The task is to find, among 13 crystals of space group P-6 that contain nitrogen, a crystal with a Young's modulus of 80 GPa give or take 7 GPa. We work through the candidates one by one, using SevenNet-l3i5 in SevenNet 0.13.0.

The table below gives the formation energy for each candidate, taken from earlier calculations.

```
candidate,formation energy (eV/atom)
ZrTaN2,-1.3283
Ta3Al3N8,-1.0841
Nb3Al3N8,-0.9428
Na3Ga2In3N6,0.1492
ZrCrN2,-0.6289
HfCrN2,-0.9437
Na3Sc3Ga2N6,-0.5773
Al3P3N8,-0.7797
Ge3Sn3N8,0.1222
Ta2NbN3,-1.1558
ZrNbN2,-1.2554
NbMoN2,-0.7387
TiNbN2,-1.2517
```

Earlier results for crystals of space group P-6 that contain nitrogen show that those with a higher formation energy mostly have a lower Young's modulus. We use this to guide the choice among the candidates.

First up is Nb3Al3N8. Its Young's modulus is 92 GPa. Too high. The next candidate should have a higher formation energy, so we pick NbMoN2, with −0.7387 eV/atom, and get 191 GPa. Here the rule of thumb did not hold, since NbMoN2 moved the result away from the target. The formation energy is only part of the picture, and the search continues. We are too high, which points to a crystal with a higher formation energy. With 0.1222 eV/atom, Ge3Sn3N8 fits, and it gives 134 GPa. The value lies above the target, so we turn to Na3Ga2In3N6, whose formation energy of 0.1492 eV/atom is higher. It comes out at 81 GPa. This crystal matches the target of 80 GPa, so the search ends after four runs.